**Finding the biaxial strain in the (11-20) plane that gives MgCdSn2O6 (R3) a chosen minimum direct gap**

The aim is a minimum direct gap of 1.76 eV for MgCdSn2O6 (R3), within 0.01 eV, and the setting to vary is the biaxial strain in the (11-20) plane. Each run is a PBE calculation in VASP 6.6.1. Runs are possible at -2.4, -1.2, 0, +1.2 and +2.4 %, and at no other settings.

My first calculation is at 0 %. It gives 1.72 eV. The result lies below the target, and a second run is needed to find the direction. At +2.4 % it comes out at 1.55 eV. The direction was wrong, so I turn round and go to -2.4 %. This gives 1.78 eV. The target lies between the results at -2.4 % and 0 %, so I try -1.2 %, which lies between the two. It gives 1.76 eV. That is within the tolerance, so I stop here.

For reference, here are all of these runs in the order I carried them out.

| strain (%) | minimum direct gap (eV) |
|---|---|
| 0 | 1.72 |
| 2.4 | 1.55 |
| -2.4 | 1.78 |
| -1.2 | 1.76 |